The aim was to find, among 9 crystals that contain tin, a crystal whose volume per atom equals 13.97 Å³ to within 0.60 Å³. Each candidate was calculated in turn using SevenNet-l3i5 in SevenNet.

The mean atomic mass of every candidate is known in advance and is given in the following table.

| candidate | structure | mean atomic mass (u) |
|---|---|---|
| ZrTiSn2O6 | P4/mmm | 47 |
| GeSn5N8 | Pm | 56 |
| TaGaSn2O6 | P4/mmm | 58 |
| Si5SnC6 | Cm | 28 |
| Sr2SnO4 | Cmce | 51 |
| MgSnAs2 | R3m | 73 |
| Sr2ZrSnO6 | I4/m | 48 |
| MgSn2Pb3Se6 | P3m1 | 113 |
| SnTe2O6 | Pa-3 | 52 |

Among crystals that contain tin, earlier results show that a higher mean atomic mass generally goes with a larger volume per atom. This trend guided the choice of candidates.

We began with MgSnAs2, for which the volume per atom was calculated to be 28.55 Å³. The result lies above the target. The next candidate, Si5SnC6, has a lower mean atomic mass (28 u) and gave 11.33 Å³. Since the value was too low, ZrTiSn2O6 was calculated next, its mean atomic mass of 47 u being higher. The result was 13.54 Å³. This crystal thus satisfies the target of 13.97 Å³ and concludes the search.